Using ABINIT 10.8.3 with PBEsol, we search for the pressure at which CaSi (Cmcm) reaches a lattice parameter a of 4.3191 Å, within 0.0090 Å. Calculations are available only at the following settings: 0, 2, 4, 6 and 8 GPa.

Our starting point is 2 GPa, which gives 4.4153 Å.

The value so far is too high. Since pressure usually shortens the lattice parameters, the next setting should lie on the side this indicates, so we try 6 GPa. It gives 4.3226 Å.

With this, the target of 4.3191 Å is met within the tolerance, and the search is complete.